Let's find a crystal among 11 crystals that contain tantalum whose electronic permittivity is 4.595, within 0.100. We run Quantum ESPRESSO 7.5 with PBE on one candidate at a time. We start from what earlier calculations tell us about the minimum direct gap of each candidate:

```
candidate  structure  minimum direct gap (eV)
Ba2ScTaO6     P4/mmm                      1.3
TaAlPb2O6     P4/mmm                      1.6
TaCu3S4        P-43m                      2.3
NaTaO3          Pnma                      2.7
Ba2YTaO6       Fm-3m                      3.5
KTaO3           Cmcm                      4.2
TaAlO4         I-4m2                      2.6
TaCu3Se4       P-43m                      2.0
YTaO4           P2/c                      4.4
TaInO4          Cmmm                      2.5
TaTl3Se4       I-43m                      2.3
```

For crystals that contain tantalum, earlier results suggest that a larger minimum direct gap mostly goes with a lower electronic permittivity. That tells us which candidate to try.

We begin with NaTaO3. The calculation gives 5.213.

The result exceeds the target. The next choice, Ba2YTaO6, has a larger minimum direct gap of 3.5 eV and gives 4.568.

This result is close enough to 4.595, which makes it the crystal we were after.